For YAgSeO (R3m), the pressure is sought at which the minimum direct gap equals 0.772 eV to within 0.030 eV. The runs are done with PBEsol in VASP. The available settings are limited to 4, 8, 12 and 16 GPa.

Starting at 16 GPa gives a value of 1.164 eV. The starting setting lay at the limit of the range, and its value exceeded the target. All remaining candidates lay on one side of it. 8 GPa was tried next and gave 0.774 eV. This is within the tolerance. The search ends after two runs.